Searching among crystals of four elements for a set value of density

The goal is to find, among 11 crystals of four elements, a crystal with a density of 4.3 g/cm³. A deviation of 0.2 g/cm³ is accepted. The density of each candidate is computed separately with PBE in VASP 6.6.1. The known mean atomic mass of each candidate is given in the following table.

```
candidate	mean atomic mass (u)
Zn3AlPt3Sn (Amm2)	116
Zn3Ge3P4Br4 (Imm2)	61
TlBiSeO (P4/mmm)	127
ScGa3B4O12 (R32)	24
CdSiSbN (P3m1)	69
ZrTiGe2O6 (P4/mmm)	38
TiGeSn2O8 (Cmm2)	40
ZrHf2GeO8 (C222)	54
LaHf2AgO6 (P4/mmm)	70
HfTiCrN3 (P3m1)	53
Hf2Si2PI (P4mm)	95
```

Earlier results for crystals of four elements show that those with a higher mean atomic mass mostly have a higher density. This trend guides the choice of candidates. First, TiGeSn2O8 is calculated. The result is 5.9 g/cm³. The target is lower than this result. A candidate with a lower mean atomic mass is therefore chosen. ScGa3B4O12, at 24 u, gives 4.2 g/cm³. This crystal meets the requirement. The search ends after two runs.